Looking for a volume per atom of 11.262 Å³ within 0.500 Å³ among 11 crystals of four elements, calculating one candidate at a time with PBEsol in VASP 6.6.1.

Here is the mean atomic mass for every candidate, known before the search:

```json
[
  {"candidate": "Pb2SeSO6 (Pm)", "mean atomic mass (u)": 62},
  {"candidate": "ScAlCu2O4 (C2/m)", "mean atomic mass (u)": 33},
  {"candidate": "Ba2GeSnO6 (P4/mmm)", "mean atomic mass (u)": 56},
  {"candidate": "Al6GaBN8 (Pm)", "mean atomic mass (u)": 22},
  {"candidate": "PdPtTeSe (Pmm2)", "mean atomic mass (u)": 127},
  {"candidate": "K3Ta3B2O12 (P-62m)", "mean atomic mass (u)": 44},
  {"candidate": "NaTi2BiO6 (C2/m)", "mean atomic mass (u)": 42},
  {"candidate": "MgCd5Te4Se2 (P3m1)", "mean atomic mass (u)": 105},
  {"candidate": "TaSi2SnC2 (P3m1)", "mean atomic mass (u)": 63},
  {"candidate": "MnFeNi2Pt4 (I4/mmm)", "mean atomic mass (u)": 126},
  {"candidate": "TaIr2RuO8 (Cmm2)", "mean atomic mass (u)": 66}
]
```

Earlier results for crystals of four elements show that those with a higher mean atomic mass mostly have a larger volume per atom, which helps pick the next candidate. First candidate: K3Ta3B2O12, with a volume per atom of 13.141 Å³. Since the value exceeds the target, the next candidate is ScAlCu2O4, whose mean atomic mass is lower at 33 u. Its result is 11.290 Å³. So this crystal is the one the search was after. Done after two runs.